Finding the pressure that gives In2SeS (P6_3mc) a chosen minimum optical phonon frequency

Which pressure gives In2SeS (P6_3mc) a minimum optical phonon frequency of 23 cm⁻¹? We accept any result within 1 cm⁻¹. To find out, we run PBE+D3(BJ) calculations in GPAW. Only the following settings can be chosen for a run: 0, 1, 2 and 4 GPa.

At 4 GPa, the first calculation yields 29 cm⁻¹. The first run sat at one end of the range of settings, and its result came out too high. That leaves settings on one side only. The next run, at 2 GPa, gives 25 cm⁻¹.

Let us use a straight line through the last two results. It suggests about 1.0 GPa. The closest setting we can run is 1 GPa. The result there is 22 cm⁻¹. The result is close enough to the target of 23 cm⁻¹. We can stop the search now.